We determine the pressure for which the mean nearest-neighbour distance of CdZnS2 (P-4m2) equals 2.358 Å within 0.003 Å, and we do so by running PET-OMAD-S calculations in UPET. The calculations are possible at 0, 1.5, 3 and 4.5 GPa and at no other setting.

The first run, at 4.5 GPa, gives 2.335 Å.
The current value is too low, and pressure usually brings the atoms closer together. The next setting is therefore 3 GPa. It returns 2.349 Å.
From a linear estimate based on the last two runs, we expect the target near 2.0 GPa. We run at 1.5 GPa, the closest available setting, and obtain 2.365 Å.
The search ends here without a setting that works. Between 1.5 GPa and 3 GPa the result crosses 2.358 Å, but both values fall outside the tolerance. Of the two, 1.5 GPa comes closest with 2.365 Å. A straight line between them hits the target at roughly 2.2 GPa.